# Matching a target longitudinal speed of sound within crystals of the Cu3Au type

This section identifies a crystal among 11 crystals of the Cu3Au type whose longitudinal speed of sound equals 4.81 km/s within 0.10 km/s. Each candidate is calculated in turn with r2SCAN in the unnamed plane-wave code. We list the known mean atomic mass of the candidates below.

```json
[
  {"candidate": "ZnPt3", "mean atomic mass (u)": 162.66},
  {"candidate": "VPt3", "mean atomic mass (u)": 159.05},
  {"candidate": "LiAl3", "mean atomic mass (u)": 21.97},
  {"candidate": "NbRh3", "mean atomic mass (u)": 100.41},
  {"candidate": "YPb3", "mean atomic mass (u)": 177.63},
  {"candidate": "Zn3Mo", "mean atomic mass (u)": 73.02},
  {"candidate": "VRh3", "mean atomic mass (u)": 89.92},
  {"candidate": "ScAl3", "mean atomic mass (u)": 31.48},
  {"candidate": "Cu3Ag", "mean atomic mass (u)": 74.63},
  {"candidate": "NiW3", "mean atomic mass (u)": 152.55},
  {"candidate": "TaRh3", "mean atomic mass (u)": 122.42}
]
```

The choice of candidates follows a trend seen in earlier results for crystals of the Cu3Au type. In these, a higher mean atomic mass usually comes with a lower longitudinal speed of sound.

The search begins with LiAl3, which yields 7.64 km/s. This is too high, so we turn to a crystal with a higher mean atomic mass: TaRh3, with a mean atomic mass of 122.42 u, gives 5.99 km/s. The result lies above the target, which points to ZnPt3 with its higher mean atomic mass of 162.66 u. It yields 4.28 km/s. A straight line through the last two results puts the target at a mean atomic mass of about 150.19 u. Of the remaining candidates, NiW3 comes closest (152.55 u) and gives 4.79 km/s. The value matches the target of 4.81 km/s within the tolerance, so this crystal ends the search after four runs.